The band gap of Sr2HfTiO6 (P4/mmm) is to be brought to 1.83 eV, within 0.01 eV, by adjusting the pressure. All runs use PBE in VASP 6.6.1. Only the settings 0, 3, 6 and 9 GPa are accessible to the calculations.

Starting at 9 GPa, the value obtained is 1.92 eV.

An extreme setting was used for the first run, and the resulting value exceeded the target. The remaining settings all lie on one side of it. Of these, 6 GPa came next and gave 1.88 eV.

From the last two runs, a linear estimate puts the target at approximately 2.3 GPa. The nearest setting that can be used is 3 GPa, which gives 1.83 eV.

With this result inside the tolerance, the search stops.